I ran PBE+D3 in Quantum ESPRESSO to find the pressure at which SiO2 (rutile) reaches a minimum direct gap of 5.62 eV. The tolerance was 0.02 eV. The geometries come from an earlier relaxation with PBEsol. That is not the method behind the values here. The settings available to me are 0, 2, 4 and 8 GPa, and nothing in between.

Starting at 0 GPa, I got 5.42 eV.
Since the first run already used a setting at the end of the range, there was nowhere to go but back. Its value had been too low. I moved to 4 GPa. That run gives 5.62 eV.
That result meets the target within the tolerance. No further runs are needed.